This search looks for the share of Br replaced by I at which GaCuBr4 (C2/m) reaches a lattice parameter b of 3.89 Å, within 0.01 Å. I ran the calculations with PBE+D3(BJ) in VASP 6.6.1. I can only run calculations at the following settings: 0, 25, 50, 75 and 100 %.

I began with a run at 25 %, which gave 3.87 Å.
The value is below the target. To find the direction, I tried 0 %, which gave 3.76 Å.
I reversed the direction after that step and ran 50 %. The result was 3.89 Å.
The result lies within the tolerance of the target, so no further runs are needed.